This search seeks the strain along [010] under uniaxial stress for which Ta2O5 (Pmm2) has a band gap of 2.03 eV, with a tolerance of 0.01 eV. Each run is a PBEsol calculation performed in GPAW. Calculations are available only at the following settings: -1.5, 0, +1.5 and +3 %.

Starting at 0 %, one obtains 1.97 eV. The value is too low. Since one run alone does not indicate the direction, a further calculation is performed at +1.5 %. It yields 1.92 eV. The last two results, joined by a straight line, point to about −1.8 %. Calculation at the nearest available setting, −1.5 %, returns 2.03 eV. The result lies within the tolerance, so the search is concluded.